## Searching crystals that contain selenium for a crystal of given minimum direct gap

The task is to find which of 8 crystals that contain selenium reaches a minimum direct gap of 1.01 eV ±0.05 eV. Candidates are run one by one with HSEsol in VASP 6.6.1. Relaxation was done separately, with PBE+D3(BJ). The mean atomic mass is already known for each candidate:

```
candidate,structure,mean atomic mass (u)
In4Te2SeS,P3m1,103
Al2TeSe,R3m,65
Hf4SeS7,Pm,85
WMo3Se5S3,P3m1,80
MoSeS,P-3m1,69
Hf2TiSe2S4,P-3m1,77
Al4Te2SeS,P3m1,59
W2TeSe3,P2_1/m,122
```

The choice uses a trend from earlier results for crystals that contain selenium: where the mean atomic mass is higher, the minimum direct gap is mostly smaller. First up: MoSeS, giving 2.11 eV. Too high. A higher mean atomic mass should help, so In4Te2SeS (103 u) comes next and yields 0.72 eV. Fell short. Next, Hf4SeS7, whose mean atomic mass is lower at 85 u, gives 1.44 eV. The search stops here with no candidate found. Both the data so far and the guiding rule point to a mean atomic mass between 85 u and 103 u. No untried crystal has one in that range. The closest after three runs was the value for In4Te2SeS, 0.72 eV.